The task is to find the biaxial strain in the (001) plane at which MgNiH2 (P4/mmm) has a volume per atom of 8.631 Å³, to within 0.010 Å³, using calculations with PBEsol in Quantum ESPRESSO. The set of possible settings is fixed: runs can be made at 0, +1, +2 and +3 %, but not at any other value.

At +1 %, where we start, the calculation gives 8.426 Å³. Our current result is too low, and we know that stretching a crystal usually gives it more volume. This tells us which side of the range to search, and the next run, with +3 %, gives 8.627 Å³. That is close enough to the target of 8.631 Å³, and the search stops after two runs.